**Crystals that contain cadmium: screening for a target Drude plasma energy**

This entry records a search among 9 crystals that contain cadmium for one with a Drude plasma energy of 5.1 eV, to within 0.2 eV. Candidates are calculated one after another using PBE in GPAW.

Earlier calculations provide the volume per atom for every candidate, as given in the following table.

```
candidate,structure,volume per atom (Å³)
BaCd,CsCl type,38.8
SrCd,CsCl type,33.7
AlCd2Ag,F-43m,20.0
CdAg,WC type,19.4
CdAg2Ge,Heusler,19.3
Sr2CdHg,Heusler,33.2
Li2CdPb,Heusler,20.1
CdAu3,Cu3Au type,18.7
Cd3Pd,Cu3Au type,19.1
```

Among crystals that contain cadmium, a larger volume per atom has in earlier results mostly gone with a lower Drude plasma energy, and the selection is made accordingly.

1. Starting with Cd3Pd, the result was 8.1 eV.
2. The result exceeds the target. The next candidate is therefore Sr2CdHg, whose volume per atom is larger at 33.2 Å³. Its result was 4.7 eV.
3. The result falls short of the target. The next candidate is therefore Li2CdPb, whose volume per atom is smaller at 20.1 Å³. Its result was 6.9 eV.

The search ends here without a match. On the results so far and the rule that guided the search, the wanted crystal should have a volume per atom between 20.1 Å³ and 33.2 Å³, yet none of the untried candidates falls in that range. The closest result was that of Sr2CdHg, at 4.7 eV.